The task: find among 14 crystals that contain silicon one whose bulk modulus is 178.0 GPa, within 5.0 GPa. I worked through the candidates one at a time with PET-OMat-S in UPET.

The table below lists the formation energy for every candidate, taken from earlier calculations.

```
candidate              formation energy (eV/atom)
MnCuAgSiTe4 (I-4)                           -0.09
NbWSi4 (Cmmm)                               -0.39
Ti2IrSi2 (P4/mbm)                           -0.91
Ni2RuSi6 (I4/mmm)                           -0.36
CoSiGe (half-Heusler)                       -0.26
Si5Ge2Sn (Amm2)                              0.08
Si2Ge (I4_1/amd)                             0.02
CoSi2 (I4/mmm)                              -0.11
Hf3TaSiGe (Aem2)                            -0.62
Si5Ge5Sn2 (P3m1)                             0.08
Y2Re4SiGeC2 (Amm2)                          -0.39
NiMoSi2 (P2_1)                              -0.35
Y2Pd2SiTe (R3m)                             -0.97
Zr2Ti2Si5Ge3 (C2)                           -0.48
```

To pick the next candidate, I leaned on a pattern seen in earlier results for crystals that contain silicon: where the formation energy is higher, the bulk modulus is mostly lower.

I started with CoSi2, which gives 167.2 GPa.

The value is too low, so the next candidate has a lower formation energy: CoSiGe, at -0.26 eV/atom, giving 146.6 GPa.

Against the rule of thumb, the result for CoSiGe drifted away from the target. The formation energy alone does not decide, and I went on. Falling short of the target, I turned to a crystal with a lower formation energy, Zr2Ti2Si5Ge3 at -0.48 eV/atom. It gives 118.2 GPa.

The rule of thumb failed for Zr2Ti2Si5Ge3, whose result moved away from the target. So the formation energy is only part of the picture, and I continued. Falling short of the target, I turned to a crystal with a lower formation energy, Ti2IrSi2 at -0.91 eV/atom. It gives 177.1 GPa.

This is the crystal I was looking for, and the search ends after four runs.